Which of 14 crystals that contain zirconium has a band gap of 4.902 eV, within 0.200 eV? We calculate the band gap for one candidate at a time, using r2SCAN+rVV10 in VASP 6.6.1.

For each candidate, the mean nearest-neighbour distance is already known from earlier calculations. The table shows these values.

```json
[
  {"candidate": "ZrPt3 (Cu3Au type)", "mean nearest-neighbour distance (Å)": 2.8391},
  {"candidate": "Ba2ZrSnO6 (Fm-3m)", "mean nearest-neighbour distance (Å)": 2.2428},
  {"candidate": "ZrSe3 (P2_1/m)", "mean nearest-neighbour distance (Å)": 2.5435},
  {"candidate": "ZrZn3 (Cu3Au type)", "mean nearest-neighbour distance (Å)": 2.8438},
  {"candidate": "MgZrN2 (R-3m)", "mean nearest-neighbour distance (Å)": 2.2353},
  {"candidate": "ZrTe3 (P2_1/m)", "mean nearest-neighbour distance (Å)": 2.9038},
  {"candidate": "ZrVN2 (P-6m2)", "mean nearest-neighbour distance (Å)": 2.1426},
  {"candidate": "ZrO2 (P4_2/nmc)", "mean nearest-neighbour distance (Å)": 2.0785},
  {"candidate": "Zr3HfO8 (P-4m2)", "mean nearest-neighbour distance (Å)": 2.0718},
  {"candidate": "ZrHf2NiSi4 (Pm)", "mean nearest-neighbour distance (Å)": 2.4662},
  {"candidate": "Zr4GeO10 (I4/mmm)", "mean nearest-neighbour distance (Å)": 2.1703},
  {"candidate": "ZrHfGe2O8 (I-4m2)", "mean nearest-neighbour distance (Å)": 1.8171},
  {"candidate": "ZrGeO4 (I-4m2)", "mean nearest-neighbour distance (Å)": 1.9274},
  {"candidate": "ZrHfS4 (P2/m)", "mean nearest-neighbour distance (Å)": 2.5425}
]
```

The choice was guided by earlier results for crystals that contain zirconium. In that group, those with a larger mean nearest-neighbour distance mostly have a smaller band gap.

The first candidate is ZrPt3. Its band gap comes out as 0.000 eV. The result is below the target. The next candidate should have a smaller mean nearest-neighbour distance. We choose Zr3HfO8, at 2.0718 Å. It gives 4.670 eV. This is too low. So we pick a crystal with a smaller mean nearest-neighbour distance: ZrGeO4, with 1.9274 Å. It gives 3.579 eV. The result for ZrGeO4 moved away from the target. This goes against the rule of thumb. So mean nearest-neighbour distance is not all that counts. We continue the search. Since the result is too low, we look for a smaller mean nearest-neighbour distance. ZrHfGe2O8 has 1.8171 Å. Its result is 4.837 eV. This is within the tolerance. So this crystal is the one, found after four runs.